### Finding a target minimum direct gap among crystals that contain fluorine

The task: among 13 crystals that contain fluorine, find one with a minimum direct gap of 9.939 eV, within 0.300 eV. Each candidate is calculated in turn with G0W0@PBE in VASP. All structures come from an earlier relaxation with r2SCAN. For every candidate, the mean atomic mass is known in advance:

```
candidate                  mean atomic mass (u)
RbBiF6 (R-3)                                 51
ScZn2Se3F (P-6m2)                            62
KSrCO3F (P-6m2)                              29
AsF3 (Fm-3m)                                 33
Li2ClF (P4/mmm)                              17
LiF (CsCl type)                              13
LiF (wurtzite)                               13
RbPF6 (R-3)                                  29
CsCaF3 (cubic perovskite)                    46
CaF2 (Pmc2_1)                                26
PbClF (P4/nmm)                               87
Cs2PtF6 (P-3m1)                              64
YOF (R-3m)                                   41
```

A rule from earlier results applies to crystals that contain fluorine. Those with a higher mean atomic mass mostly have a smaller minimum direct gap. So the mean atomic mass guides the choice. Candidate one is AsF3. Its calculated minimum direct gap is 3.530 eV. Below target, so the search turns to a lower mean atomic mass. LiF (CsCl type) has 13 u and gives 12.884 eV. Linear estimate: mean atomic mass near 19 u. Of the remaining crystals, Li2ClF is closest (17 u). The calculation gives 9.732 eV. Close enough. This is the crystal with a result near 9.939 eV, and no more candidates are needed.